The task is to find, among 12 single layers, a crystal whose electron affinity is 1.8 eV within 0.1 eV. We use PBE0@PBE in GPAW 26.7.0 and calculate one candidate after the other. All calculations start from structures relaxed beforehand with PBE. We start from the band gap of each candidate, which earlier calculations provide. The values are collected below.

| candidate | band gap (eV) |
|---|---|
| ZnGeI6 | 1.8 |
| GaInTe2 | 2.7 |
| Ga2In4Se3S3 | 2.9 |
| Sb4Te2Se3S | 1.4 |
| ZrPtSe4 | 2.1 |
| Hf3Se2S4 | 2.4 |
| As2S3 | 2.4 |
| Ga3Se2S | 3.4 |
| As2Te3 | 1.5 |
| GaSe | 3.3 |
| AlN | 4.8 |
| Bi4TeS5 | 2.2 |

Among single layers, earlier results show the electron affinity mostly falling as the band gap rises: a larger band gap usually means a smaller electron affinity. This guides the search. For As2Te3, our first candidate, the calculation gives 3.9 eV. Too high. Next is Ga3Se2S, whose band gap is larger, at 3.4 eV. Its result is 3.3 eV. Since we are above the target, we move to a larger band gap and try AlN, with a band gap of 4.8 eV. This gives 1.8 eV. This is within the tolerance, so this crystal is the one we were looking for.